## Screening crystals that contain aluminium for a wanted minimum direct gap

Among 14 crystals that contain aluminium, we search for one with a minimum direct gap of 2.2 eV within 0.1 eV, calculating each candidate separately with r2SCAN in the unnamed code.

The table below lists the volume per atom of every candidate, taken from earlier calculations.

| candidate | structure | volume per atom (Å³) |
|---|---|---|
| AlBiO3 | I4/mcm | 10.704 |
| AlBO3 | R-3c | 7.913 |
| AlGa2N3 | R3 | 11.050 |
| Al2Ga2AsP3 | Cm | 20.992 |
| Al4SbAsP2 | Cm | 23.153 |
| AlGa2Sb3 | I-4m2 | 29.055 |
| Al5Ga3Sb4As4 | Cm | 26.557 |
| AlBAs2 | R3m | 18.294 |
| Al2In3SbAs4 | Cm | 27.379 |
| Sc3Al2N5 | C2/m | 10.239 |
| AlGaSbP | Pmm2 | 24.498 |
| AlGa4P5 | I-4m2 | 20.320 |
| AlIn4As5 | R3m | 27.312 |
| AlGaIn2P4 | R3m | 23.004 |

Earlier results for crystals that contain aluminium show that those with a larger volume per atom mostly have a smaller minimum direct gap. This was used to guide the choice of the next candidate.

For the first candidate, AlGaIn2P4, the result is 1.3 eV. This is too low, so a crystal with a smaller volume per atom is next: AlBAs2, whose volume per atom is 18.294 Å³. It gives 0.9 eV. AlBAs2 moves the result away from the target instead of closer, so other factors besides the volume per atom matter. The search goes on. Since the value is too low, the next candidate is AlBiO3, with a smaller volume per atom of 10.704 Å³. Its result is 2.2 eV. The result matches the target of 2.2 eV within the tolerance, so this crystal is the one sought.